Screening crystals that contain vanadium for a chosen formation energy

Runs with SCAN in VASP are used to find a crystal with a formation energy of -0.413 eV/atom, within 0.040 eV/atom. There are 13 crystals that contain vanadium to choose from, and they are calculated one at a time. The table shows the mean nearest-neighbour distance for each candidate. These values were obtained in earlier calculations.

```json
[
  {"candidate": "Ta5VN6 (P-6)", "mean nearest-neighbour distance (Å)": 2.06},
  {"candidate": "V2Co (antifluorite)", "mean nearest-neighbour distance (Å)": 2.38},
  {"candidate": "TiVP2 (Imm2)", "mean nearest-neighbour distance (Å)": 2.42},
  {"candidate": "NbVC (P3m1)", "mean nearest-neighbour distance (Å)": 2.09},
  {"candidate": "V2W3N5 (P-6m2)", "mean nearest-neighbour distance (Å)": 2.12},
  {"candidate": "V2N (rutile)", "mean nearest-neighbour distance (Å)": 1.96},
  {"candidate": "ZrTaVSi6 (P2)", "mean nearest-neighbour distance (Å)": 2.53},
  {"candidate": "ScV2BrN2 (P-6m2)", "mean nearest-neighbour distance (Å)": 2.10},
  {"candidate": "VAgO3 (R-3)", "mean nearest-neighbour distance (Å)": 1.87},
  {"candidate": "TaVN2 (P-6m2)", "mean nearest-neighbour distance (Å)": 2.12},
  {"candidate": "VAuO3 (R-3)", "mean nearest-neighbour distance (Å)": 1.88},
  {"candidate": "VB2 (P6/mmm)", "mean nearest-neighbour distance (Å)": 1.91},
  {"candidate": "VMoN2 (Pmm2)", "mean nearest-neighbour distance (Å)": 2.11}
]
```

Within crystals that contain vanadium, the formation energy is mostly higher where the mean nearest-neighbour distance is larger. This rule from earlier results directs the search. TaVN2 is calculated first. It gives -1.288 eV/atom. This is below the target. The next crystal is TiVP2, whose mean nearest-neighbour distance of 2.42 Å is larger. It gives -0.961 eV/atom. The result is too low. So the search turns to a larger mean nearest-neighbour distance. The choice is ZrTaVSi6, at 2.53 Å. Its result is -0.412 eV/atom. The result matches the target of -0.413 eV/atom within the tolerance. The search ends with this crystal.